Calculations with PBE, carried out in VASP, are used to find the share of Na replaced by Ag at which NaLiS (half-Heusler) has a bulk modulus of 51.8 GPa, to within 0.9 GPa. At settings other than 0, 25, 50, 75 and 100 %, no runs could be done.

The first run, at 75 %, gives 45.9 GPa.

As the value is too low and its dependence on the setting is not yet known, a second calculation is performed at 50 %. It yields 41.0 GPa.

The step was in the wrong direction. Going to the opposite side, at 100 %, gives 51.3 GPa.

With this value the tolerance is met, and the search is complete.